Calculations with revPBE+D3(BJ)+SOC, performed in VASP, are used to determine the biaxial strain in the (0001) plane at which B2SbP (R3m) attains a minimum direct gap of 1.50 eV, to within 0.02 eV. The set of settings at which calculations were possible is limited to 0, +1, +2 and +3 %.

The starting point is +1 %, for which the calculation returns 1.38 eV. The value lies below the target. To establish the direction in which to proceed, a second run is made at +2 %, with the result 1.24 eV. Drawing a straight line through the two most recent results suggests about +0.1 %. The run is therefore made at 0 %, the nearest available setting, and yields 1.51 eV. The result is therefore within the tolerance, and the search concludes.

For reference, the table below lists every run discussed so far, arranged in the order of execution.

```
strain (%)  minimum direct gap (eV)
1                              1.38
2                              1.24
0                              1.51
```